Among 13 crystals that contain zirconium, the workflow seeks one with a Debye temperature within 10.00 K of 546.48 K, calculating the Debye temperature with PBEsol in Quantum ESPRESSO for one candidate at a time. Known mean atomic mass for all candidates:

| candidate | structure | mean atomic mass (u) |
|---|---|---|
| ZrHf3N4 | P4/mmm | 85.3 |
| ZrCoP | half-Heusler | 60.4 |
| ZrNi | Cmcm | 75.0 |
| ZrSiC2 | P6_3mc | 35.8 |
| Zr2HfTiN4 | P4/mmm | 58.1 |
| Zr2SN2 | P-3m1 | 48.5 |
| ZrMo2 | cubic Laves | 94.4 |
| Zr3Hg | Pm-3n | 118.6 |
| ZrNbC2 | P4/mmm | 52.0 |
| ZrPN3 | Amm2 | 32.8 |
| ZrInCu2 | Heusler | 83.3 |
| Zr2N2O | I4/mmm | 45.3 |
| ZrGaAu | half-Heusler | 119.3 |

For crystals that contain zirconium, the Debye temperature is mostly lower where the mean atomic mass is higher, according to earlier results. The next candidate is chosen on this basis.

Starting with ZrGaAu, the result is 282.73 K.

Since the value is too low, the next candidate is ZrNi, whose mean atomic mass is lower (75.0 u). Result: 290.23 K.

Next, with a lower mean atomic mass: ZrPN3 (32.8 u), giving 537.83 K.

This crystal is the match, found after three runs.